Which share of Zr replaced by Hf gives ZrN (rock salt) a density of 13.664 g/cm³, within 0.300 g/cm³? Calculations with PET-OMat-S, carried out in UPET 0.3.1, settle this. The accessible settings are limited to 0, 25, 50, 75 and 100 %.

At 75 %, the first calculation gives 12.043 g/cm³.

Since the value is too low and one run gives no trend, a further run follows at 100 %. It gives 13.719 g/cm³. The target of 13.664 g/cm³ is thus met within the tolerance. The search ends after two runs.